The task is to find, among 9 crystals that contain lead, a crystal with a maximum zone-centre phonon frequency without LO shift of 742.8 cm⁻¹. The tolerance is 10.0 cm⁻¹. The calculations use revPBE+D3(BJ) in CP2K, one candidate at a time. For each candidate, earlier calculations provide the mean nearest-neighbour distance. The table collects these values.

```
candidate          structure  mean nearest-neighbour distance (Å)
SnPbAsP                  R3m                                2.591
Cd2PbSe2S              I-4m2                                2.659
CdPbTeSe                P3m1                                2.801
GePbAs2                  R3m                                2.514
SnPbBiP                  R3m                                2.668
SnPbSbP                  R3m                                2.644
SiPbAs2                  R3m                                2.443
TlPbBr3     cubic perovskite                                3.172
Si3Ge2PbC2              P3m1                                2.072
```

Among crystals that contain lead, a larger mean nearest-neighbour distance mostly goes with a lower maximum zone-centre phonon frequency without LO shift. Earlier results show this. We use it to choose the next candidate.

SnPbAsP is the first candidate. It gives a maximum zone-centre phonon frequency without LO shift of 365.0 cm⁻¹.

This result is too low. A crystal with a smaller mean nearest-neighbour distance is tried next. That is Si3Ge2PbC2, with a mean nearest-neighbour distance of 2.072 Å. It gives 737.1 cm⁻¹.

This crystal meets the target within the tolerance. No further candidates are needed.